Which pressure gives HfTiSn2O6 (I4mm) a density of 7.519 g/cm³, to within 0.030 g/cm³? Calculations with PBEsol in VASP 6.6.1 are used to find out. Consider only 0, 4, 8 and 12 GPa, since runs at any other setting are not possible here.

Start with 0 GPa. The result is 7.084 g/cm³. The value so far is too low. Since pressure raises the density, the next setting is 4 GPa. It gives 7.318 g/cm³. Drawing a straight line through the last two results puts the target near 7.4 GPa. The closest setting available is 8 GPa. It gives 7.502 g/cm³. This meets the target of 7.519 g/cm³ within the tolerance. The search ends after three runs.

All runs are tabulated below in the order performed.

| pressure (GPa) | density (g/cm³) |
|---|---|
| 0 | 7.084 |
| 4 | 7.318 |
| 8 | 7.502 |